Problem: at which biaxial strain in the (001) plane does the volume per atom of Si7C (Cm) reach 16.97 Å³, within 0.03 Å³? I answer this with Tersoff calculations in LAMMPS 22 Jul 2025. I can only carry out calculations at -1.5, -0.75, 0, +0.75 and +1.5 % and at no other setting.

At +0.75 % I obtain 17.20 Å³. The result is too high. I know that stretching a crystal usually gives it more volume, so the next setting is -0.75 %. It gives 16.91 Å³. Since the results at -0.75 % and +0.75 % bracket the target, I run next at 0 %, between the two, and get 17.06 Å³. Since -0.75 % and 0 % are adjacent settings whose results straddle the target of 16.97 Å³, and both fall outside the tolerance, no setting succeeds. I report -0.75 % as the closest, with 16.91 Å³, and an interpolated estimate of about -0.45 %.